We want the transverse strain of TaVMoO8 (Cm) at -0.384 %, within 0.040 %, and need the strain along [001] under uniaxial stress that gets us there. Method: r2SCAN, program: the unnamed code. The available settings are limited to -2, -1, +1 and +2 %, and the answer must be sought among these.

First run at -1 %: 0.218 %. +1 % is the next setting to try, since the current value is too high and a crystal that is stretched in one direction usually shrinks across it. It comes out at -0.195 %.

From a straight line through the two latest results, the target should be near +1.9 %. At +2 %, the closest option, the result is -0.372 %. Close enough to -0.384 %, so we're done.